Among 14 crystals of three elements, we look for a density of 5.663 g/cm³. Anything within 0.300 g/cm³ will do. The density comes from PET-OMAD-S calculations in UPET, done for one candidate after another. Below is the known mean atomic mass of each candidate.

```
candidate,mean atomic mass (u)
ZnAgPt6 (P4/mmm),168
ZrHfC2 (I4_1/amd),73
Hf3WO8 (P-4m2),71
CaMg2Te3 (P-3m1),79
Si6GeC (Pm),32
MgZnAg6 (P4/mmm),92
B3AsN2 (I-4m2),23
CaMg3S4 (Pm-3m),30
CoNiSi4 (P4/mmm),38
GeSiC2 (P3m1),31
CdPtF6 (R-3),53
SiSn2C5 (R3m),41
Zr5TiN6 (P-6m2),49
GeSn2C2 (Imm2),67
```

In earlier results for crystals of three elements, mean atomic mass and density mostly rise together. So we pick candidates by their mean atomic mass.

1. Candidate one is GeSiC2, with a result of 4.661 g/cm³.
2. To bring the value up, the next candidate has a higher mean atomic mass: SiSn2C5 (41 u). The result is 5.530 g/cm³.

That is our crystal. In total we made two runs.